Selecting from films that contain silicon by ionisation energy

Among 9 films that contain silicon, we seek one with an ionisation energy of 6.0 eV ± 0.1 eV, computing candidates in turn with optB88-vdW using SIESTA 5.4.2. All crystal structures had been relaxed with PBEsol prior to these calculations. From earlier calculations, the candidates have the following band gaps:

```
candidate,crystal structure,film,band gap (eV)
Si2GeN4(010),P2_1/m,4.4 Å,0.6
Mg2SiSnN4(100),I-4,4.7 Å,0.9
SiGeO4(010),Cmmm,6.1 Å,2.4
Si2GeC(11-20),P3m1,3.5 Å,0.2
ZrSiC2(11-20),R3m,8.2 Å,0.8
TiPdSi2(010),Pmc2_1,4.8 Å,0.2
Si3N4(0001),P6_3/m,4.4 Å,1.2
Si2Ge2SnC(100),Imm2,3.6 Å,0.9
LaNbSi2O8(100),I-4m2,3.4 Å,1.2
```

The choice is guided by earlier results for films that contain silicon: those with a larger band gap mostly have a higher ionisation energy.

1. The calculation begins with Mg2SiSnN4(100) and yields 4.5 eV.
2. To raise the result, the next candidate has a larger band gap: Si3N4(0001) at 1.2 eV, yielding 6.0 eV.

The search stops here: this is the crystal sought.